### Screening crystals that contain zirconium by minimum direct gap

This search asks which of 15 crystals that contain zirconium has a minimum direct gap of 3.95 eV, within 0.10 eV. We calculate the minimum direct gap with r2SCAN in VASP 6.6.1, one candidate at a time.

The table below shows the formation energy of each candidate, as found in earlier calculations.

```
candidate    structure  formation energy (eV/atom)
Zr3SiGe2N8          Pm                      -1.013
Mg2ZrTiO6       P4/mmm                      -2.748
ZrSi2GeO8           Pm                      -2.718
ZrHfSi2O8         Imm2                      -3.184
BaZrB2O6           R-3                      -3.206
ZrTi2Pb3O9          Cm                      -2.638
ZrHf2SiO8         Cmmm                      -3.504
Zr4NiPt3Ge4        R3m                      -1.051
ZrTiO4            Cmmm                      -3.511
ZrHfSn2O6       P4/mmm                      -2.577
BaSrZrHfO6       F-43m                      -3.678
ZrHfSn2O8           Pm                      -2.777
SrCaZr2O6         P4mm                      -3.547
ZrFe2Sn        Heusler                      -0.042
ZrPb2O6          P-3m1                      -1.824
```

Earlier results for crystals that contain zirconium show that those with a higher formation energy mostly have a smaller minimum direct gap. This guides the choice among the candidates.

The first candidate is Mg2ZrTiO6, with a minimum direct gap of 1.65 eV.

Too low, so we choose BaSrZrHfO6, whose formation energy is lower at -3.678 eV/atom. Its result is 3.99 eV.

This is the crystal the search looks for, so the search stops.